The question is at which pressure the bulk modulus of ZrInCu2 (Heusler) reaches 151.1 GPa, within 2.0 GPa. Calculations with PBEsol in VASP 6.6.1 answer it. Calculations are available only at 0, 2, 4, 6 and 8 GPa.

The search starts at 0 GPa. The result is 132.7 GPa. The first run was made at a setting at one end of the range, and its value was too low, so only settings on one side remain. The next run therefore uses 2 GPa, which gives 142.3 GPa.

A straight line through the last two runs reaches the target at about 3.8 GPa. The nearest available setting is 4 GPa. It gives 151.1 GPa. The result falls inside the tolerance. The search is complete.